This workflow looks for the share of Ca replaced by Pb that brings the entropy at 298 K of CaS (rock salt) to 44.2 J/(K·mol of atoms), with a tolerance of 1.0 J/(K·mol of atoms). The calculations use PET-OMAD-S in UPET 0.3.1. The set of settings for which runs can be carried out is fixed to 0, 25, 50, 75 and 100 %.

Starting at 50 %, the calculation returns 37.1 J/(K·mol of atoms). The value is too low. Since one run alone does not tell which direction raises it, a second run follows at 100 %, giving 46.2 J/(K·mol of atoms). With the target between the values found at 50 % and 100 %, the search continues at 75 %, in between. The result is 41.4 J/(K·mol of atoms). No available setting meets the tolerance. The neighbouring settings 75 % and 100 % give results on either side of 44.2 J/(K·mol of atoms), and of the two, 100 % comes closest with 46.2 J/(K·mol of atoms). Interpolating linearly between them places the target near 90 %.